Which of 11 crystals that contain zirconium has a mean nearest-neighbour distance of 2.502 Å, within 0.020 Å? The mean nearest-neighbour distance is calculated with PBEsol in Quantum ESPRESSO 7.5, one candidate at a time.

Already available for all candidates is the mean atomic mass:

```
candidate,structure,mean atomic mass (u)
ZrCr2,cubic Laves,65.1
Sr2ZrPbO6,I4/m,57.0
ZrCoNiSi2,I-4m2,53.0
Zr4Al2SbP,Pm,71.4
Sr4ZrHf2TiO12,P4/m,51.9
Zr4AuP,P4/mcc,98.8
ZrTa2C3,I4/mmm,81.5
ZrN,rock salt,52.6
ZrTi2WO8,Pmmm,41.6
ZrTiSn2O6,P4/mmm,47.3
Zr3ZnCu2,Fd-3m,77.7
```

In earlier results for crystals that contain zirconium, the mean nearest-neighbour distance is mostly larger where the mean atomic mass is higher. This was taken as a guide for the search among crystals that contain zirconium.

Zr4AuP is calculated first: 2.713 Å. Too high. Next is Zr3ZnCu2, whose mean atomic mass is lower (77.7 u). Result: 2.678 Å. This is too high, so a crystal with a lower mean atomic mass is taken next: Zr4Al2SbP, with 71.4 u. It gives 2.664 Å. Since the result is too high, Sr2ZrPbO6 follows, its mean atomic mass being lower at 57.0 u. It gives 2.184 Å. The target corresponds, by a straight line through the two latest results, to a mean atomic mass of about 66.5 u. ZrCr2 is closest at 65.1 u. It gives 2.635 Å. End of search, target 2.502 Å. The mean atomic mass of the wanted crystal is placed between 57.0 u and 65.1 u by the results so far and by the guiding rule. None of the remaining candidates has a mean atomic mass in this interval. Of the crystals computed, ZrCr2 came closest, with 2.635 Å.